Screening crystals that contain barium by band gap

Looking among 15 crystals that contain barium for a band gap of 2.065 eV within 0.200 eV. Band gap is calculated for one candidate at a time, with PBEsol in the unnamed code. Earlier calculations give the formation energy of each candidate:

| candidate | structure | formation energy (eV/atom) |
|---|---|---|
| BaAlBO3F2 | P-62c | -3.2211 |
| Ba2TiSnO6 | Pmm2 | -2.7627 |
| Ba2LaSbO6 | Fm-3m | -2.6732 |
| BaIn2 | P4/nmm | -0.4891 |
| BaSrCu2Ge6 | Amm2 | -0.4038 |
| Ba3ZrPb2O9 | P-3m1 | -2.3098 |
| BaCaRu2O6 | P4/mmm | -1.8092 |
| Ba3In2Te3O3 | Imm2 | -1.4204 |
| Ba2ZnAsN | P2_1/m | -0.7990 |
| BaNiCu2 | R3m | -0.0067 |
| BaTaO3 | cubic perovskite | -2.9902 |
| Ba4MgO5 | I4/m | -2.4617 |
| Ba2TiSnO6 | Amm2 | -2.7649 |
| Ba2VAlO6 | Pmm2 | -2.8452 |
| BaNi3O4 | Cmmm | -1.2371 |

Earlier results for crystals that contain barium show that those with a higher formation energy mostly have a smaller band gap. This guides the choice. First candidate: BaSrCu2Ge6, band gap 0.000 eV. That is too low, so the next candidate has a lower formation energy: Ba3In2Te3O3, with -1.4204 eV/atom. It gives 0.000 eV. The result is too low, so Ba2LaSbO6 follows, its formation energy lower at -2.6732 eV/atom. Result 4.169 eV. The last two results, joined by a straight line, reach the target at a formation energy of approximately -2.0409 eV/atom. The next candidate is therefore BaCaRu2O6 (-1.8092 eV/atom), giving 0.000 eV. Linear estimate from the last two results: formation energy about -2.2372 eV/atom. Closest remaining is Ba3ZrPb2O9, at -2.3098 eV/atom, giving 1.067 eV. The value lies below the target, and a candidate with a lower formation energy is taken: Ba4MgO5 (-2.4617 eV/atom), which gives 2.172 eV. This crystal meets the target of 2.065 eV within tolerance. Search ends.